I search for the biaxial strain in the (10-10) plane that gives ScAlO3 (R32) an in-plane stress of 2.921 GPa, within 0.500 GPa. The runs use PET-OMAD-S in UPET. Keep in mind that the setup allows -1.5, -0.75, +0.75 and +1.5 % and nothing else.

At +1.5 %, the first run comes out at 5.190 GPa.

The value so far is too high. Since more stretching needs more tensile stress, I move to +0.75 %, which gives 2.648 GPa.

That is within the tolerance, and the search stops here.

Interpolating between the runs, exactly 2.921 GPa would come at about +0.831 %.